A Young's modulus of 67.01 GPa, to within 6.00 GPa, is sought among 10 crystals that contain indium. One candidate at a time is calculated with PET-MAD-S 1.6 in UPET. In the following table, the formation energy known from earlier calculations is shown for each candidate.

\begin{tabular}{lrr}
\hline
candidate & structure & formation energy (eV/atom) \\
\hline
AlIn3SbAs3 & P3m1 & -0.3333 \\
In2AsP & C2 & -0.3739 \\
In4Sb3As & P-4m2 & -0.2592 \\
GaIn4As3P2 & Imm2 & -0.3795 \\
Ga2In2BiSbP2 & P3m1 & -0.1048 \\
Al3Ga2InPN5 & Cm & -0.7460 \\
Sc3AlIn2N6 & P3m1 & -1.2194 \\
InB2N3 & Cmc2\_1 & -0.6863 \\
In2Ru & P4/mmm & -0.1836 \\
AlInP2 & R3m & -0.5264 \\
\hline
\end{tabular}

In earlier results for crystals that contain indium, the formation energy and the Young's modulus mostly change in opposite directions: a higher formation energy is accompanied by a lower Young's modulus. The choice of candidates follows this trend.

1. Starting with Ga2In2BiSbP2, the result is 54.35 GPa.
2. Since the result is too low, a lower formation energy is required. The candidate In4Sb3As (-0.2592 eV/atom) gives 57.90 GPa.
3. A straight line through the last two results puts the target at a formation energy of about -0.6554 eV/atom. Of the candidates left, InB2N3 comes nearest, at -0.6863 eV/atom. It gives 461.27 GPa.
4. By a straight line through the last two points, the target lies near a formation energy of -0.2688 eV/atom. AlIn3SbAs3, with -0.3333 eV/atom, comes closest and gives 66.81 GPa.

This crystal is accordingly taken as the one that was looked for, and no further crystals are examined.